Among 8 crystals that contain oxygen, we are looking for a density of 5.938 g/cm³, within 0.100 g/cm³, calculating one candidate after another with PET-OMat-S in UPET. Here is the mean atomic mass of each candidate, which we already know:

\begin{tabular}{lrr}
\hline
candidate & structure & mean atomic mass (u) \\
\hline
Al2FeBiO6 & R3 & 41 \\
TaVP2O10 & Cm & 32 \\
WTeO6 & I4/m & 51 \\
ZrNb2GeO8 & Pmm2 & 40 \\
YIn3O6 & R3 & 53 \\
KAs4IO6 & P6/mmm & 47 \\
Ba3MgNb2O9 & P-3m1 & 51 \\
Al2O3 & Cmcm & 20 \\
\hline
\end{tabular}

Earlier results for crystals that contain oxygen show that those with a higher mean atomic mass mostly have a higher density. We use this to guide the choice.

We began with Al2O3, whose density comes out at 4.010 g/cm³. To bring the value up to the target, we chose a crystal with a higher mean atomic mass, namely Al2FeBiO6 at 41 u. The result is 6.522 g/cm³. To bring the value down to the target, we chose a crystal with a lower mean atomic mass, namely TaVP2O10 at 32 u. The result is 4.137 g/cm³. The straight line through the last two results reaches the target at a mean atomic mass of about 39 u, so ZrNb2GeO8, with 40 u, is next. It comes out at 5.881 g/cm³. This crystal meets the target of 5.938 g/cm³, which completes the search.